**Determination of the biaxial strain in the (001) plane at which TiZnPd2 (P4/mmm) attains a target density**

It was to be determined at which biaxial strain in the (001) plane the density of TiZnPd2 (P4/mmm) comes to 9.069 g/cm³ within 0.020 g/cm³. Calculations were performed with VASP 6.6.1 at the PBEsol level. Runs are available at 0, +1, +2 and +3 % only.

The search was started at +1 %. The result was 9.187 g/cm³.

So far the result is too high. It is known that stretching a crystal usually lowers its density. Accordingly, +2 % is chosen as the next setting, and 9.072 g/cm³ is obtained. The tolerance is met, and the search is concluded with two runs in total.